**Lattice parameter a of AlGaIn2S6 (P-6m2) as a function of pressure**

At which pressure does the lattice parameter a of AlGaIn2S6 (P-6m2) reach 3.9640 Å, within 0.0020 Å? Calculations with PET-OMat-S in UPET 0.3.1 are used to find out. For this, the options are 0, 0.5, 1 and 2 GPa, with nothing outside that list.

The search opens with a run at 0 GPa. The result is 3.9974 Å. The current value is too high. It is known that pressure usually shortens the lattice parameters, so 0.5 GPa is the sensible next setting. It gives 3.9890 Å.

A straight line through the last two runs reaches the target at about 1.99 GPa. The nearest available setting is 2 GPa, which gives 3.9647 Å. That falls within tolerance, which finishes the search in three runs.